We want a crystal with an effective hole mass of 1.550 mₑ, give or take 0.060 mₑ, from a set of 14 crystals that contain niobium. Each candidate gets its own r2SCAN calculation in VASP 6.6.1. Here is the band gap of each candidate, from earlier calculations.

| candidate | structure | band gap (eV) |
|---|---|---|
| ScNbPb2O6 | Amm2 | 3.152 |
| NbCoSi | half-Heusler | 1.077 |
| Na3Ta2NbB2O12 | Amm2 | 2.837 |
| Ba3Nb2PbO9 | P6_3/mmc | 3.067 |
| Li4Nb4S7O | Cm | 0.982 |
| NaLiTaNbSe6 | Cm | 1.063 |
| NbRuAs | half-Heusler | 0.561 |
| YTaNbInO8 | P2 | 3.930 |
| Nb2Pb4O9 | P-3m1 | 2.699 |
| La3Y3TaNbO14 | P1 | 3.639 |
| TaNbAl2O8 | Cmmm | 2.028 |
| CsNb2BiO7 | P4/mmm | 1.992 |
| NbInC2 | P6_3mc | 0.606 |
| Lu3NbO7 | Cmmm | 2.950 |

Earlier results for crystals that contain niobium show that those with a larger band gap mostly have a larger effective hole mass. We use this to choose the next candidate.

1. The first candidate is NbInC2. Its effective hole mass comes out at 0.638 mₑ.
2. Since the result is too low, we turn to Nb2Pb4O9, which has a larger band gap (2.699 eV). It gives 1.538 mₑ.

That matches 1.550 mₑ within the tolerance, so this is our crystal.